We want the transverse strain of Sc4AlGeC2 (P-6m2) to come to -0.16 %, give or take 0.04 %, and we look for the strain along [0001] under uniaxial stress that does this. Each run is a PET-OMat-S calculation in UPET. Our choice is restricted to -3, -1.5, +1.5 and +3 %, because these are the only settings at which a run can be done.

Our first calculation is at -1.5 %. It gives 0.23 %. So far the result is too high. We know that a crystal that is stretched in one direction usually shrinks across it, and this tells us which side to move to. The next setting is +3 %, and it gives -0.36 %. Fitting a straight line through the last two results gives about +1.5 %. The next run is at +1.5 %, as close as we can get, and it gives -0.19 %. This matches the target of -0.16 % within the tolerance, so the search stops after three runs.